Dependence of the band gap of Zr3HfO8 (P-4m2) on biaxial strain in the (001) plane

Calculations with PBE in GPAW are used to find the biaxial strain in the (001) plane that gives Zr3HfO8 (P-4m2) a band gap of 3.732 eV, with a tolerance of 0.030 eV. The geometries were taken from earlier relaxations with PBEsol. Runs are available at -2, -1, 0, +1 and +2 % and at no intermediate or further settings.

A first run at 0 % results in 4.144 eV. The first value exceeds the target. To find which way to go, -2 % is tried next, which gives 4.240 eV. The last step went in the wrong direction, so the next run is at +2 %, on the other side. It gives 3.735 eV. This meets the target within the tolerance. The search stops here, with three runs made in total.